Calculations with PBEsol in SIESTA are used to find the strain along [001] under uniaxial stress at which TiNiSi (half-Heusler) attains a density of 5.352 g/cm³, to within 0.004 g/cm³. Calculations are available only at the settings -1.2, 0, +1.2 and +2.4 %.

A first calculation at 0 % yields 5.328 g/cm³. Physical reasoning fixes the next step. The present value is too low, and stretching a crystal usually lowers its density, so the search continues with −1.2 %, giving 5.354 g/cm³. The target of 5.352 g/cm³ is thereby met within the tolerance, and the search ends after two runs.